**Selecting from crystals of three elements by mean nearest-neighbour distance**

Sought among 12 crystals of three elements: a mean nearest-neighbour distance of 1.860 Å, within 0.030 Å. Candidates are calculated one at a time with MACE-MPA-0 in MACE.

Already known mean atomic mass per candidate:

| candidate | structure | mean atomic mass (u) |
|---|---|---|
| Y2CuS4 | I4/mmm | 52.8 |
| InBP2 | R3m | 46.9 |
| Re2SbS2 | P2_1/m | 111.7 |
| CaMgB8 | Pmn2_1 | 15.1 |
| Zr4NbN5 | I4/mmm | 52.8 |
| Ge2SnPb | R3m | 117.8 |
| In4Ni7Au | P-6m2 | 88.9 |
| MgCu4O5 | R3m | 35.8 |
| AlTlH4 | I-4m2 | 39.2 |
| GeSn2C | P-4m2 | 80.5 |
| ScSbO4 | P-4m2 | 38.5 |
| YAl2N3 | Immm | 30.8 |

In earlier results for crystals of three elements, mean atomic masses and mean nearest-neighbour distances mostly rise together: a higher mean atomic mass usually means a larger mean nearest-neighbour distance. This guides the choice. Starting with GeSn2C: mean nearest-neighbour distance 2.357 Å. The result is too high, which points to a lower mean atomic mass. The next candidate is therefore CaMgB8, with a mean atomic mass of 15.1 u, and it gives 1.863 Å. Close enough to 1.860 Å, so this is the crystal sought.